# A search of crystals of space group R-3 by isotopically pure lattice thermal conductivity at 300 K

This section searches 10 crystals of space group R-3 for one with an isotopically pure lattice thermal conductivity at 300 K of 24 W/(m K). A deviation of 1 W/(m K) is allowed. Each candidate is calculated separately with PBEsol in VASP.

The next table shows one value per candidate. It is the transverse speed of sound, taken from earlier calculations.

```
candidate  transverse speed of sound (km/s)
MgSiO3                                 5.77
MgCdC2O6                               3.45
CsAlC2O6                               3.02
MgTiO3                                 4.79
RbAlC2O6                               3.32
LiAlC2O6                               4.31
CdSnO3                                 2.53
CaCdC2O6                               2.95
CdGeO3                                 2.85
MgSnO3                                 3.75
```

We use a trend to guide the search. For crystals of space group R-3, earlier results link a higher transverse speed of sound to a higher isotopically pure lattice thermal conductivity at 300 K in most cases. The search begins with MgTiO3. Its isotopically pure lattice thermal conductivity at 300 K is 11 W/(m K). The result falls short of the target. The next crystal needs a higher transverse speed of sound. MgSiO3 fits this with 5.77 km/s. Its result is 24 W/(m K). The result lies within the tolerance. This crystal is the answer, found after two runs.